Among 11 crystals of four elements, one with a cohesive energy of 3.9 eV/atom, within 0.1 eV/atom, is sought. Calculations use RPA@HF in VASP 6.6.1, one candidate per run. The calculations used structures previously relaxed with HSE06.

Mean atomic mass is already known for each candidate:

| candidate | mean atomic mass (u) |
|---|---|
| MgZnC2N4 (P2/m) | 21.2 |
| LiAgB2O4 (I-4) | 25.1 |
| LiAgB2Se4 (I-4) | 56.5 |
| ZnAlSbSe (R3m) | 73.3 |
| ZnAlAsSe (R3m) | 61.6 |
| AgTeCN (R3m) | 65.4 |
| AgCSN (R3m) | 41.5 |
| AlB2SbP2 (P3m1) | 38.7 |
| AlCdAsS (R3m) | 61.6 |
| AlB2SbAs2 (P3m1) | 53.4 |
| GaCdAsS (R3m) | 72.3 |

Earlier results for crystals of four elements show that those with a higher mean atomic mass mostly have a lower cohesive energy. This guides the choice of the next candidate.

The search starts with ZnAlSbSe: cohesive energy is 2.8 eV/atom.

AgCSN follows, chosen for its lower mean atomic mass of 41.5 u. Result: 3.9 eV/atom.

The target is met within the tolerance, and this crystal ends the search.